For In4SiO8 (C2/m), the pressure is varied until the volume per atom comes to 12.284 Å³ within 0.040 Å³, with each run calculated by r2SCAN in VASP 6.6.1. The available settings are 0, 1.5, 3 and 4.5 GPa, and runs at settings in between are not possible.

A first run at 0 GPa comes out at 13.013 Å³. So far the result is too high. It is known that pressure lowers the volume per atom. Following this, the search moves to 1.5 GPa and obtains 12.713 Å³. A straight line through the last two runs reaches the target at about 3.6 GPa. The nearest available setting is 3 GPa, which gives 12.480 Å³. Using a straight line through the two latest results gives about 4.3 GPa, and the run at 4.5 GPa, the nearest setting, gives 12.301 Å³. This lies within the tolerance, so the search ends here.

Listed here, in the order they were made, are all the runs covered in this report.

```
pressure (GPa)  volume per atom (Å³)
0                             13.013
1.5                           12.713
3                             12.480
4.5                           12.301
```